This section seeks the strain along [0001] under uniaxial stress at which MoS2 (R3m) attains a volume per atom of 16.84 Å³, to within 0.02 Å³, using LDA as implemented in CP2K. Calculations are available only at -1, 0, +1 and +2 %, so the answer can be given only in terms of these settings.

The first run, at +1 %, gives 16.98 Å³. It is established that stretching a crystal usually gives it more volume. As the value found up to this point is too high, the search continued at 0 %, where the calculation gave 16.83 Å³.

With this value inside the tolerance, the search is complete, having taken two runs in total. Interpolation between the calculated points places the setting for exactly 16.84 Å³ at about +0.07 %.